Calculations with PBEsol in GPAW were used to find the pressure at which InSbS4 (Cmmm) has a density of 4.34 g/cm³, within 0.02 g/cm³. No setting other than 0, 2, 4, 6 and 8 GPa is accessible to the calculations.

A first calculation at 4 GPa yielded 4.58 g/cm³. So far the result is too high. It is known that pressure raises the density. The search therefore moves to 0 GPa. There the value is 4.33 g/cm³. This meets the tolerance. In total, the search required two runs.